This record asks which of 12 crystals of three elements has a band gap of 2.9 eV, to within 0.1 eV. The band gap is calculated for one candidate at a time with r2SCAN+D3(BJ) in GPAW 26.7.0. Before these calculations, all geometries had been optimised using r2SCAN.

Known values of mean atomic mass for all candidates:

| candidate | structure | mean atomic mass (u) |
|---|---|---|
| Ge2SnPb | Cm | 118 |
| AlInAs2 | Cm | 73 |
| Mg3ZnSe4 | P-43m | 57 |
| Ga3AlAs4 | P3m1 | 67 |
| Na2GeO3 | Cmc2_1 | 28 |
| InCuSe2 | P-4m2 | 84 |
| Li6ZnS4 | P6_3mc | 21 |
| NaHgF2 | R-3m | 65 |
| Al4As3P | Pmm2 | 45 |
| LiAsSe2 | Cc | 60 |
| AlGa2Sb3 | P3m1 | 89 |
| Li6SbAs | P4/nmm | 30 |

Earlier results for crystals of three elements show that those with a higher mean atomic mass mostly have a smaller band gap, and this guided the choice of candidates.

A first calculation for Na2GeO3 returns 3.8 eV. To bring the value down, a candidate with a higher mean atomic mass is needed. Mg3ZnSe4, whose mean atomic mass is 57 u, gives 2.8 eV. The result lies within the tolerance, which makes this the crystal being looked for.